For Al2AsP (R3m), the biaxial strain in the (0001) plane was varied to bring the volume per atom to 22.336 Å³, within 0.080 Å³. Each run was a PBE calculation in Quantum ESPRESSO. We were able to run the calculations at -2.4, -1.2, 0, +1.2 and +2.4 % and at no other settings.

The first run, at 0 %, gave 22.165 Å³. At this point the value was too low. From physics, stretching a crystal usually gives it more volume. Following this, +2.4 % was run next and gave 22.977 Å³. The target lay between the results at 0 % and +2.4 %, so the next run was at +1.2 %, between the two. It gave 22.568 Å³. No setting met the tolerance. Neighbouring settings 0 % and +1.2 % gave results on either side of 22.336 Å³, yet both were too far from it. Of the two, 0 % came closest with 22.165 Å³. Interpolating linearly between them gave an estimate of about +0.5 %.

The table below gives every run that was made, in the order in which it was done.

```
strain (%)  volume per atom (Å³)
0                         22.165
2.4                       22.977
1.2                       22.568
```